Which of 12 films that contain magnesium had a band gap of 2.0 eV, within 0.1 eV? We calculated one candidate after another with PBEsol in Quantum ESPRESSO 7.5.

From earlier calculations, the candidates had the following values of mean nearest-neighbour distance:

```json
[
  {"candidate": "MgAl(001)", "crystal structure": "Fd-3m", "film": "6.4 Å", "mean nearest-neighbour distance (Å)": 2.8734},
  {"candidate": "MgGeO3(001)", "crystal structure": "Pnma", "film": "5.0 Å", "mean nearest-neighbour distance (Å)": 1.8641},
  {"candidate": "MgAu(110)", "crystal structure": "CsCl type", "film": "13.8 Å", "mean nearest-neighbour distance (Å)": 2.7902},
  {"candidate": "MgSnO3(0001)", "crystal structure": "R-3", "film": "14.1 Å", "mean nearest-neighbour distance (Å)": 2.0122},
  {"candidate": "MgC2(001)", "crystal structure": "I4/mmm", "film": "11.2 Å", "mean nearest-neighbour distance (Å)": 1.5718},
  {"candidate": "MgSiO3(100)", "crystal structure": "–", "film": "12 Å, O at the surface", "mean nearest-neighbour distance (Å)": 1.7098},
  {"candidate": "MgV2O6(110)", "crystal structure": "C2/m", "film": "6.5 Å", "mean nearest-neighbour distance (Å)": 1.7136},
  {"candidate": "MgGaN(100)", "crystal structure": "P4/nmm", "film": "6.3 Å", "mean nearest-neighbour distance (Å)": 1.9138},
  {"candidate": "MgZn2O3(11-20)", "crystal structure": "P3m1", "film": "8.1 Å", "mean nearest-neighbour distance (Å)": 1.9170},
  {"candidate": "YMgAu2(110)", "crystal structure": "–", "film": "9 Å, Y at the surface", "mean nearest-neighbour distance (Å)": 2.8397},
  {"candidate": "Mg5Mn2Zn3O10(001)", "crystal structure": "–", "film": "11 Å, Mn at the surface", "mean nearest-neighbour distance (Å)": 2.1041},
  {"candidate": "MgZnTe2(11-20)", "crystal structure": "R3m", "film": "11.0 Å", "mean nearest-neighbour distance (Å)": 2.6453}
]
```

The choice was guided by earlier results for films that contain magnesium: a larger mean nearest-neighbour distance mostly went with a smaller band gap.

The search began with Mg5Mn2Zn3O10(001), at 0.0 eV. To bring the value up, we picked MgC2(001), with a smaller mean nearest-neighbour distance of 1.5718 Å, and obtained 2.0 eV. This crystal was the one sought, which ended the search.